The question here is at which biaxial strain in the (001) plane the strain normal to the plane of Ti5TlS8 (C2/m) reaches 1.30 %, within 0.20 %. We answer it with PET-OMAD-S calculations in UPET 0.3.1. The settings we can run are -2.4, -1.2, +1.2 and +2.4 %, and those are the only ones available to us.

First we try +1.2 %. The result is -1.18 %. Here the physics tells us where to go: a crystal that is stretched in a plane usually gets thinner across it. Our value is too low, so we step to -2.4 % and get 2.40 %. A straight line through the two most recent points crosses the target at about -1.3 %. Running at the nearest setting, -1.2 %, gives 1.23 %. This is close enough to 1.30 %, and we can stop after three runs.